Among 10 crystals that contain calcium, I looked for one with a bulk modulus of 151.9 GPa (within 5.0 GPa), calculating candidates one by one with r2SCAN in the unnamed plane-wave code.

The formation energy of each candidate is known from earlier calculations and is listed below.

```
candidate    structure  formation energy (eV/atom)
BaCaNb2O6       P4/mmm                      −3.051
Ca3GeAs          Pm-3m                      −0.627
Ca2ZrTiO6       P4/mmm                      −3.370
Ba3CaTi4O12      Im-3m                      −3.390
CaCu5           P6/mmm                      −0.113
Ca2SiGeO6        Fm-3m                      −2.751
Ca3GeN           Pm-3m                      −0.864
Ca3TaO4          Pm-3m                      −2.549
SrCaO2          P4/mmm                      −3.045
BaCaHf2O6       P4/mmm                      −3.561
```

The choice of the next candidate is guided by earlier results for crystals that contain calcium, in which a higher formation energy mostly coincided with a lower bulk modulus.

For the first candidate, CaCu5, the bulk modulus comes out as 103.8 GPa. Too low, so Ca3GeN was next, as its formation energy of −0.864 eV/atom is lower. The result was 60.9 GPa. This result for Ca3GeN runs against the expected trend, so the formation energy cannot be relied on entirely. Since the result is below the target, I chose a crystal with a lower formation energy, namely Ca2SiGeO6 (−2.751 eV/atom), which gave 224.3 GPa. The value is too high. Moving to a higher formation energy, the next candidate was Ca3TaO4, with −2.549 eV/atom, and it gave 151.7 GPa. The result agrees with 151.9 GPa, which identifies this crystal as the one sought.